### Selection of a crystal by net spin moment per atom from crystals that contain cobalt

The aim is to find, among 13 crystals that contain cobalt, one with a net spin moment per atom of 1.092 μB, within 0.070 μB. Candidates are calculated one after the other with r2SCAN in VASP. Structural relaxation was done in advance, with PBEsol. Each candidate has a density of states near the Fermi level from earlier calculations. These are listed below.

```
candidate          DOS within 0.2 eV of the Fermi level (states/eV per atom)
MnCoPd (P-3m1)                                                          0.84
Co3RuSi3Ge (R3)                                                         0.41
Al2CoNi3 (P4mm)                                                         0.52
CoAg2 (I4/mmm)                                                          0.65
Co2CuAg3 (P2/m)                                                         0.69
FeCo3Si2 (C2/m)                                                         0.50
Co2Ni2Pt (R3m)                                                          1.02
CaLaCo2O6 (Fm-3m)                                                       0.81
Co3Cu2 (P-3m1)                                                          0.55
CoRh2 (fluorite)                                                        0.99
Fe3Co4Pd (Pm)                                                           0.70
MnFeCo (P3m1)                                                           1.11
CoNiCu2 (Pmmm)                                                          0.83
```

The search is guided by earlier results for crystals that contain cobalt, in which a higher density of states near the Fermi level mostly came with a larger net spin moment per atom.

First, Co3RuSi3Ge is calculated. Result: 0.153 μB.

This is too low, so the next candidate has a higher density of states near the Fermi level: Fe3Co4Pd, with 0.70 states/eV per atom. It gives 1.991 μB.

Linear estimate from the last two results: a density of states near the Fermi level of about 0.56 states/eV per atom. The closest remaining candidate is Co3Cu2, at 0.55 states/eV per atom. Result: 1.029 μB.

The search ends with this crystal.